**Looking through crystals that contain bismuth for a given mean nearest-neighbour distance**

Of 16 crystals that contain bismuth, I want the one whose mean nearest-neighbour distance is 2.63 Å, within 0.03 Å. Calculations with PET-MAD-S 1.6 in UPET are done for one candidate at a time.

The mean atomic mass of each candidate is already known and is listed below.

```
candidate       structure  mean atomic mass (u)
AlInBiP              Pmm2                  95.4
KBiS2                R-3m                  78.0
Y3BiCl12            Im-3m                  56.3
GaIn2BiSb2           Imm2                 125.3
GaInBiP              P3m1                 106.1
ZnCd5BiAsP2          Amm2                  97.3
CaAuBi       half-Heusler                 148.7
Mg4Bi2O9            P-3c1                  43.9
Cd2Sn2Bi3Sb            C2                 151.4
TaNb3Bi2As2            Cm                 128.4
MgGeBiP               R3m                  84.2
WMoBiP3                Cm                  96.9
Sn3Bi2              Pn-3m                 154.8
GeBiSbS4            I-4m2                  75.9
BaHfBiAs              R3m                 149.9
CdGeBiN              P3m1                 102.0
```

Earlier results for crystals that contain bismuth show that those with a higher mean atomic mass mostly have a larger mean nearest-neighbour distance. This guides the choice of the next candidate.

Starting with ZnCd5BiAsP2, the mean nearest-neighbour distance is 2.51 Å. Since the value is too low, a higher mean atomic mass is needed. GaInBiP has 106.1 u and gives 2.60 Å. This is the crystal that was looked for, so the search ends here.